Using UPET and PET-MAD-S 1.6, we search for the biaxial strain in the (100) plane at which HfAl3 (I4/mmm) reaches a mean nearest-neighbour distance of 2.8237 Å within 0.0006 Å. Calculations are available only at the following settings: 0, +0.75, +1.5 and +2.25 %.

The first run, at 0 %, gives 2.8155 Å.

The value so far is too low. Because stretching a crystal usually moves its atoms apart, the next setting should lie on the side this indicates, so we try +1.5 %. It gives 2.8234 Å. That value lies close enough to the target of 2.8237 Å, and the search stops after two runs.